## Identification of a crystal with a prescribed bulk modulus among crystals with the half-Heusler structure

To identify which of 14 crystals with the half-Heusler structure reaches a bulk modulus of 149 GPa within 5 GPa, the bulk modulus is calculated candidate by candidate with SevenNet-0 as implemented in SevenNet.

The volume per atom of each candidate, known from earlier calculations, is listed in the following table.

```
candidate  volume per atom (Å³)
AlCoNi                     13.7
CoMoSi                     14.1
TiFeSb                     17.2
LiMgBi                     24.1
VFeSb                      16.4
ErAgSn                     25.3
TiPtGe                     17.9
MnNiAs                     14.5
AlInPd                     20.0
ErHgSn                     27.2
TiRhAs                     17.3
MgCuBi                     22.4
YNiSb                      21.5
CoPtSi                     14.1
```

For crystals with the half-Heusler structure, it is known from earlier results that the bulk modulus is mostly lower where the volume per atom is larger. This relation served as a guide in the search.

1. For AlInPd, the first crystal calculated, the bulk modulus comes out as 91 GPa.
2. The result lies below the target. Accordingly, MnNiAs, whose volume per atom of 14.5 Å³ is smaller, is calculated next and gives 89 GPa.
3. For MnNiAs, the result departs from the target rather than approaching it, which shows that the volume per atom does not fully determine the outcome. The search proceeds. To raise the result, a crystal with a smaller volume per atom is selected: AlCoNi (13.7 Å³). Its calculation yields 144 GPa.

This crystal is therefore the one that was sought, and the search was concluded after three runs.